A strain normal to the plane of -1.52 %, within 0.10 %, was sought for Al6FeMo (C2/m) by varying the biaxial strain in the (100) plane. All runs were performed with LDA in CP2K 2026.2. No settings other than -2.4, -1.2, +1.2 and +2.4 % can be used in the calculations.

The calculation at +1.2 %, the first of the series, gave -0.73 %.

Because a crystal that is stretched in a plane usually gets thinner across it, a value that is too high indicates on which side the next setting should lie. Accordingly, +2.4 % was tried, with a result of -1.47 %. With this, the target was reached to within the tolerance after two runs in total.